Ca6As2Br3Cl3 (Pmmm): adjusting the biaxial strain in the (001) plane to reach a set density

For Ca6As2Br3Cl3 (Pmmm), we look for the biaxial strain in the (001) plane at which the density comes to 3.322 g/cm³, allowing a deviation of 0.010 g/cm³. Each run uses PET-OMat-S+D3(BJ) in UPET. Calculations are available only at the following settings: -4.5, -3, -1.5 and 0 %.

At 0 %, the first result is 3.141 g/cm³. Recall that stretching a crystal usually lowers its density. The value so far being too low, the next run takes -3 %, and the result is 3.317 g/cm³. With this result inside the tolerance, the search ends after two runs.